To pin down the strain along [1-100] under uniaxial stress at which ScGe2SbSe5 (P3m1) had a volume per atom of 23.966 Å³, within 0.040 Å³, a series of rev-vdW-DF2 runs was made in VASP 6.6.1. Only a fixed set of settings was available for the simulations: -3, -1.5, 0, +1.5 and +3 %.

A first calculation at +3 % yielded 24.501 Å³. With the current value too high, the search drew on a basic fact: stretching a crystal usually gives it more volume. Following it, the next run was made at +1.5 % and gave 24.300 Å³. A straight line through the last two runs reached the target at about -1.0 %. The nearest available setting was -1.5 %, which gave 23.955 Å³. That was close enough to 23.966 Å³, and the search ended after three runs.